Calculations with r2SCAN in VASP are carried out at several settings of strain along [100] under uniaxial stress in order to determine where the volume per atom of LuAgSe2 (P2_12_12_1) reaches 24.08 Å³, within 0.02 Å³. Calculations are available only at the following settings: -1.2, 0, +1.2 and +2.4 %.

The search begins at 0 %, where the result is 23.96 Å³. With the value too low, the relation that stretching a crystal usually gives it more volume determines the side on which to continue. The run at +2.4 % returns 24.22 Å³. On a linear estimate from the last two runs, the target lies near +1.1 %. The closest setting available is +1.2 %, and the result there is 24.09 Å³. This is sufficiently close to 24.08 Å³, and the search concludes at this point.